Which of these 15 crystals that contain oxygen has a density of 4.4 g/cm³, within 0.3 g/cm³? We find out by calculating one candidate after another with r2SCAN in VASP 6.6.1.

The mean atomic mass is known for all candidates. Here it is:

```
candidate   structure  mean atomic mass (u)
KNO2             Imm2                 21.28
Ba2ScNbO6        Pmm2                 50.85
ZrHfPb2O6      P4/mmm                 78.01
K6Si2O7        P2_1/c                 26.85
Ba3CaRu2O9      P-3m1                 53.21
SiGePb6O2      P4/mmm                137.59
Mg2CdO3            R3                 34.84
LaTiAl2O6        Imm2                 33.67
HfSnSO2        P4/mmm                 72.25
AgAsO3            R3m                 46.16
Lu2SiGeO7          Cm                 51.15
Zr2HfSiO8          Pm                 43.08
KLaHf2O6        I-42m                 63.10
KSrNbWO6        F-43m                 49.95
Ba2LaAg3O7       Pmmm                 65.32
```

Earlier results for crystals that contain oxygen show that those with a higher mean atomic mass mostly have a higher density. That guides the choice here.

1. Starting with HfSnSO2, we get a density of 7.0 g/cm³.
2. Too high, so we go to a lower mean atomic mass: Mg2CdO3 (34.84 u), which gives 4.4 g/cm³.

That settles it. This crystal is the one looked for.